Calculations with PBE in CP2K 2026.2 are used to determine the pressure at which the density of HgPbSe2 (R-3m) equals 8.62 g/cm³, within 0.04 g/cm³. Runs can be performed at 0, 1.5, 3 and 6 GPa, and at no other setting.

Run 1 is made at 6 GPa and gives 9.50 g/cm³. It is known that pressure raises the density. As the value was too high, the search moved to 1.5 GPa, and the result was 8.88 g/cm³. A straight line through the last two runs reaches the target at about −0.4 GPa. The nearest available setting is 0 GPa, which gives 8.64 g/cm³. The result agrees with the target of 8.62 g/cm³ within the tolerance, so no further runs were made.